**Screening crystals of space group R3 that contain oxygen for a required maximum zone-centre phonon frequency without LO shift**

Among 15 crystals of space group R3 that contain oxygen, we want the one whose maximum zone-centre phonon frequency without LO shift lies within 10.00 cm⁻¹ of 521.99 cm⁻¹. We calculate the maximum zone-centre phonon frequency without LO shift for one candidate at a time with MACE-MPA-0, using MACE 0.3.16. From earlier calculations, the mean nearest-neighbour distance of each candidate is already known:

| candidate | mean nearest-neighbour distance (Å) |
|---|---|
| Li2ZrMoO6 | 1.97 |
| ScTi2FeO6 | 1.97 |
| Mg2NbGeO6 | 1.97 |
| LaSc2InO6 | 2.14 |
| Zr2FeCuO6 | 2.07 |
| TiFe2BiO6 | 2.01 |
| AlFeBi2O6 | 2.02 |
| LiAuIr2O6 | 2.01 |
| Li2BiSbO6 | 2.05 |
| BaCo2SbAsO8 | 1.94 |
| Ca2TiGeO6 | 1.98 |
| La3ScO6 | 2.24 |
| NiSbO3 | 2.06 |
| Pt3PO4F3 | 1.82 |
| LiTa2AgO6 | 2.01 |

In earlier results for crystals of space group R3 that contain oxygen, candidates with a larger mean nearest-neighbour distance mostly showed a lower maximum zone-centre phonon frequency without LO shift. That trend guides the selection here.

Starting with Li2BiSbO6, we obtain 578.62 cm⁻¹.

Since the value is too high, the next choice is Zr2FeCuO6, whose mean nearest-neighbour distance of 2.07 Å is larger. It yields 599.38 cm⁻¹.

Zr2FeCuO6 went the wrong way, contrary to the rule of thumb. Clearly the mean nearest-neighbour distance does not decide everything here, and we carry on. Since the value is too high, the next choice is LaSc2InO6, whose mean nearest-neighbour distance of 2.14 Å is larger. It yields 586.13 cm⁻¹.

To bring the value down toward the target, we try a larger mean nearest-neighbour distance. La3ScO6, at 2.24 Å, gives 522.17 cm⁻¹.

This crystal meets the target of 521.99 cm⁻¹ within the tolerance, so it is the one we were looking for, found after four runs.